### Locating the biaxial strain in the (0001) plane at which Si2Ge (P-3m1) attains a prescribed volume per atom

The question here is at which biaxial strain in the (0001) plane the volume per atom of Si2Ge (P-3m1) reaches 20.235 Å³, within 0.060 Å³, and calculations with LDA in CP2K are used to answer it. Only the settings -2, -1, 0, +1 and +2 % are open to calculation, which means that the value in question has to be located within this fixed set.

The first run, at +1 %, gives 20.573 Å³. It is known that stretching a crystal usually gives it more volume. With the current value too high, this fixes the side on which the search must continue, and the run with 0 % returned 20.245 Å³. That is close enough to 20.235 Å³, so no further run is needed.